For InSbSe3 (R3m), the biaxial strain in the (0001) plane is varied until the in-plane stress is within 0.100 GPa of −0.678 GPa. The runs use rVV10 in the unnamed code. The available settings are limited to -1.5, -0.75, +0.75 and +1.5 %.

Starting at +0.75 %, the result is 0.626 GPa. The value so far is too high. Since more stretching needs more tensile stress, the next setting is −0.75 %, which gives −0.662 GPa. This is within the tolerance, and the search ends here.